Task: search 11 films that contain zinc for an ionisation energy of 5.644 eV within 0.090 eV, running PBEsol+D3 in SIESTA 5.4.2 for one candidate at a time. All crystal structures had first been relaxed with PBEsol.

Below, band gap for each candidate, taken from earlier calculations.

| candidate | crystal structure | film | band gap (eV) |
|---|---|---|---|
| ZnGeN2(100) | Pna2_1 | 13.6 Å | 1.2 |
| Na2ZnSnO4(010) | C2/m | 7.9 Å | 0.6 |
| Zn2CdSe2S(11-20) | P3m1 | 10.1 Å | 1.9 |
| MgZn5O6(10-10) | P31m | 14.6 Å | 1.5 |
| MgZnCd2S4(010) | Cm | 6.0 Å | 2.7 |
| ZnCd2SeS2(100) | I-4m2 | 4.1 Å | 2.3 |
| MgZn4S5(100) | I-4 | 4.3 Å | 2.3 |
| MgZnTe2(11-20) | R3m | 4.4 Å | 3.0 |
| ZnGeO3(11-20) | R3c | 5.0 Å | 1.3 |
| Mg3ZnS4(11-20) | R-3m | 3.6 Å | 3.4 |
| MgZnO2(10-10) | R-3m | 4.3 Å | 1.1 |

Earlier results for films that contain zinc show band gap and ionisation energy mostly rising together: a larger band gap, a higher ionisation energy. The next candidate is chosen accordingly.

Candidate 1 is MgZnO2(10-10), which gives 3.859 eV. Too low, so the next pick has a larger band gap: MgZnTe2(11-20), 3.0 eV, giving 5.651 eV. Its value matches 5.644 eV within the tolerance, so this is the crystal looked for.